# Searching crystals of space group P3m1 for a target minimum direct gap

We screen 10 crystals of space group P3m1 for a minimum direct gap of 2.34 eV, with a tolerance of 0.10 eV. Each calculation uses G0W0@PBE in VASP and treats a single candidate. Structural relaxation preceded these calculations and used PBE.

The table below lists the known mean atomic mass of each candidate.

<table>
<tr><th>candidate</th><th>mean atomic mass (u)</th></tr>
<tr><td>MgZnTe2</td><td>86.22</td></tr>
<tr><td>ZnCdTeSe</td><td>96.09</td></tr>
<tr><td>YAlIn2N4</td><td>50.19</td></tr>
<tr><td>YScInN3</td><td>48.45</td></tr>
<tr><td>Al3AsP2</td><td>36.30</td></tr>
<tr><td>GaAl3N4</td><td>25.84</td></tr>
<tr><td>MgCd2SeS2</td><td>65.37</td></tr>
<tr><td>B3SbAsP</td><td>43.35</td></tr>
<tr><td>Si4GeC5</td><td>24.50</td></tr>
<tr><td>ScBN2</td><td>20.95</td></tr>
</table>

Previous results on crystals of space group P3m1 indicate that the minimum direct gap is mostly smaller where the mean atomic mass is higher. The search relies on this trend.

The first candidate is ZnCdTeSe. Its minimum direct gap comes out as 1.31 eV. The result undershoots. A lower mean atomic mass should help, so we take MgCd2SeS2 (65.37 u). It returns 2.32 eV. It matches 2.34 eV within the tolerance. The search ends after two runs.